Which biaxial strain in the (010) plane gives NiCu2Ag (P2_1/m) a density of 9.818 g/cm³, within 0.020 g/cm³? Calculations with PET-MAD-S 1.6, carried out in UPET, settle this. No settings other than -3, -2, -1 and 0 % can be run.

A first run at -2 % gives 9.770 g/cm³.

Because stretching a crystal usually lowers its density, the search can respond to a value that is too low in a definite way. It continues with -3 %. That run gives 9.856 g/cm³.

No available setting meets the target of 9.818 g/cm³. The results for -3 % and -2 % lie on either side of it. -3 % comes closest, at 9.856 g/cm³. Linear interpolation places the target near -2.6 %.